For MoSe2 (2H-MoS2 type), the biaxial strain in the plane normal to [001] is varied until the band gap equals 0.56 eV within 0.01 eV. Each run uses PBEsol in the unnamed code. Only the settings -2.23, -1, 0 and +2.14 % are accessible to the calculations.

Run 1 is made at 0 %. Result: 0.54 eV.
Since the value is too low and its dependence on the setting is not yet known, a second run is made at -2.23 %. It gives 0.60 eV.
A straight line through the two latest results gives about -0.7 %. The nearest setting that can be used is -1 %. It gives 0.56 eV.
This is within the tolerance of the target, and the search stops after three runs.

The following table records each run in the sequence in which it was performed.

| strain (%) | band gap (eV) |
|---|---|
| 0 | 0.54 |
| -2.23 | 0.60 |
| -1 | 0.56 |